CaF2 (fluorite): control of the band gap by variation of the pressure

The aim is to identify the pressure for which the band gap of CaF2 (fluorite) equals 7.44 eV to within 0.04 eV. This is addressed by calculations with FLEUR at the PBE level. The crystal structures were relaxed beforehand with PBEsol. Only the settings 0, 4, 8 and 16 GPa could be sampled in the runs.

The initial run is performed at 16 GPa and gives 8.30 eV.

With the first run placed at the extreme setting and its value too high, all remaining candidates lay on one side. Of these, 4 GPa was calculated next and yielded 7.69 eV.

A straight line through the last two results reaches the target at about −0.9 GPa. The nearest available setting, 0 GPa, gives 7.43 eV.

This is within the tolerance of the target, 7.44 eV, and the search was ended after three runs.